### A target maximum zone-centre phonon frequency without LO shift among crystals that contain scandium

Among 11 crystals that contain scandium, I looked for one with a maximum zone-centre phonon frequency without LO shift of 403 cm⁻¹, within 20 cm⁻¹. I calculated the maximum zone-centre phonon frequency without LO shift with PBEsol in VASP 6.6.1, one candidate at a time. For reference, this table shows the volume per atom of each candidate from earlier calculations.

| candidate | structure | volume per atom (Å³) |
|---|---|---|
| ScInN2 | Pmc2_1 | 14.78 |
| YScGaN3 | I4mm | 12.04 |
| ScAuSe2 | P3m1 | 24.56 |
| ScInO3 | R-3c | 12.26 |
| ScCo2Si2 | I4/mmm | 13.26 |
| ScRh | CsCl type | 16.19 |
| LuY2ScO6 | P-6m2 | 13.89 |
| Sc3AlN4 | R-3m | 10.48 |
| YSc2Al3N6 | C2/m | 10.45 |
| ScSbO4 | I4_1/amd | 12.97 |
| YSc2Ga2N5 | R-3m | 11.07 |

In my earlier results for crystals that contain scandium, those with a larger volume per atom mostly have a lower maximum zone-centre phonon frequency without LO shift. I used this to guide the choice, but only within crystals that contain scandium.

The search began with ScInO3, which gave a maximum zone-centre phonon frequency without LO shift of 642 cm⁻¹. The result was above the target, so the next run was ScRh, with its larger volume per atom of 16.19 Å³. It gave 198 cm⁻¹. From a linear estimate through the last two results, the target lies near a volume per atom of 14.38 Å³. The closest remaining candidate is ScInN2, at 14.78 Å³. It gave 598 cm⁻¹. The search ended with no crystal found. From the rule I followed and the values collected so far, I expected the volume per atom of the wanted crystal to fall between 14.78 Å³ and 16.19 Å³. No candidate left untried has a volume per atom in that interval. Of the crystals I did compute, ScInN2 came closest, with 598 cm⁻¹.